To see at which strain along [010] under uniaxial stress Sc4In3N7 (C2/m) attains a minimum direct gap of 1.75 eV, within 0.01 eV, we run a sequence of calculations with optB88-vdW in SIESTA. For the structures themselves we relied on a previous relaxation with PBE. The calculations are limited to a fixed set of settings, namely -2, -1, 0, +1 and +2 %, and no values in between are available.

At 0 %, the starting point, the result is 1.73 eV.

The result lies below the target, and one run alone does not tell us the direction. At -1 % we get 1.75 eV. That meets the tolerance, and we can stop after two runs.